Finding the pressure that gives NiPdPt2Si4 (Pm) a target mean nearest-neighbour distance

The mean nearest-neighbour distance of NiPdPt2Si4 (Pm) depends on the pressure, and PBE runs in VASP are used to find where it reaches 2.370 Å, within 0.002 Å. The set of permitted settings is limited to 0, 4, 8, 12 and 16 GPa.

Starting at 0 GPa, the run returns 2.395 Å.

4 GPa is chosen next because the value is too high and pressure usually brings the atoms closer together. The calculation returns 2.382 Å.

From the last two runs, a linear estimate places the target at about 7.7 GPa. At 8 GPa, the nearest setting available, the result is 2.370 Å.

With this result inside the tolerance, the workflow finishes after three runs.

All runs from the steps above are collected in the following table in chronological order.

| pressure (GPa) | mean nearest-neighbour distance (Å) |
|---|---|
| 0 | 2.395 |
| 4 | 2.382 |
| 8 | 2.370 |